Calculations with rev-vdW-DF2 in VASP were made to find at which biaxial strain in the (0001) plane the volume per atom of ZrWSn2S4 (P-6m2) would come to 22.705 Å³, with a tolerance of 0.050 Å³. Calculations could be performed at 0, +0.75, +1.5 and +2.25 %, and at these settings alone.

The search began at +2.25 %, where the value came out at 22.851 Å³. The value obtained so far was too high. Since stretching a crystal usually gives it more volume, the next run used +1.5 %, which gave 22.603 Å³. No setting met the tolerance. The target of 22.705 Å³ fell between the results for the adjacent settings +1.5 % and +2.25 %, of which +1.5 % came closer with 22.603 Å³. Linear interpolation placed the target at about +1.81 %.